We look for a crystal among 9 sheets that contain sulfur with an energy above the bulk of 0.333 J/m². A result within 0.005 J/m² counts. Each candidate is calculated on its own with r2SCAN+D3(BJ)-ATM in the unnamed plane-wave code. Below is the mean nearest-neighbour distance of each candidate. These numbers are from earlier calculations.

```
candidate	form	mean nearest-neighbour distance (Å)
Nb2PdSe2S4	single layer	2.43
WS2	5 layers	2.41
Sn4Se5S3	2 layers	2.63
TaSnS4	single layer	2.49
WTeS	2 layers	2.52
TaWS4	single layer	2.42
MoSeS	4 layers	2.44
ZrHfSn2S8	single layer	2.54
VWS4	3 layers	2.36
```

The choice was guided by earlier results for sheets that contain sulfur. In that group, those with a larger mean nearest-neighbour distance mostly have a lower energy above the bulk.

1. Our first candidate is TaWS4, with a calculated energy above the bulk of 0.351 J/m².
2. This is too high. So we pick a crystal with a larger mean nearest-neighbour distance: Nb2PdSe2S4, with 2.43 Å. It gives 0.330 J/m².

This is within the tolerance. So this crystal is the one, found after two runs.